Finding the biaxial strain in the (111) plane that gives CuBC4N4 (P-43m) a chosen in-plane stress

Using PBEsol in the unnamed plane-wave code, we search for the biaxial strain in the (111) plane at which the in-plane stress of CuBC4N4 (P-43m) comes to -0.79 GPa, allowing a deviation of 0.10 GPa. The calculations cover only the settings -2.4, -1.2, +1.2 and +2.4 %.

The search opens with a run at +2.4 %. It yields 1.67 GPa. So far the value is too high. Given that more stretching needs more tensile stress, the search turns to +1.2 %, where the calculation yields 0.76 GPa. A linear estimate from the last two runs places the target near -0.8 %. We run at -1.2 %, the closest available setting, and obtain -0.61 GPa. The previous step moves toward the target but stops short of it. A run further on, at -2.4 %, returns -1.13 GPa. The settings -2.4 % and -1.2 % are neighbours, and the target -0.79 GPa lies between their results, yet neither result falls within the tolerance. The closer of the two is -1.2 %, with -0.61 GPa. A straight line between the two results reaches the target at about -1.6 %.

For reference, the next table gathers all of these runs in the sequence in which they were performed.

\begin{tabular}{lr}
\hline
strain (\%) & in-plane stress (GPa) \\
\hline
2.4 & 1.67 \\
1.2 & 0.76 \\
-1.2 & -0.61 \\
-2.4 & -1.13 \\
\hline
\end{tabular}